The aim here is to find the biaxial strain in the (110) plane at which LiCl (rock salt) attains a minimum direct gap of 5.96 eV, to within 0.03 eV. The answer comes from calculations with PBEsol, run in VASP. Calculations are available only at the following settings: 0, +1.5, +3 and +4.5 %.

Starting at 0 % gives a value of 6.37 eV. With the extreme setting of the first run giving too high a result, every remaining candidate lay on a single side of it. Of these, +3 % was tried next, and the calculation returned 5.98 eV. The result falls within the tolerance, which concludes the search.